Goal: a density of 9.723 g/cm³ for TaNbAsP (Cm), within 0.005 g/cm³, by varying the strain along [010] under uniaxial stress. All runs use PBEsol in VASP 6.6.1. Each run must use one of the following settings: -1.5, -0.75, 0, +0.75 and +1.5 %.

At 0 %, the first calculation gives 9.669 g/cm³.

So far the value is too low. Given that stretching a crystal usually lowers its density, -1.5 % is run next and produces 9.720 g/cm³. This meets the target 9.723 g/cm³ within the tolerance. The search ends here, after two runs.